## Pressure as a handle on the lattice parameter c of PbS (Cmcm)

The goal is to find the pressure at which the lattice parameter c for PbS (Cmcm) comes to 4.186 Å, within 0.005 Å. I ran r2SCAN+rVV10 calculations in VASP at several settings. Only 0, 2, 4, 6 and 8 GPa are available as settings for the runs, so intermediate values can't be checked directly.

The first setting tried is 4 GPa, which gives 4.208 Å. The value so far is too high. Since pressure usually shortens the lattice parameters, the next setting to try is 6 GPa, which gave 4.183 Å. Good enough, as it's inside the tolerance, and the search ends there. For exactly 4.186 Å, interpolation between runs gives a setting of about 5.76 GPa.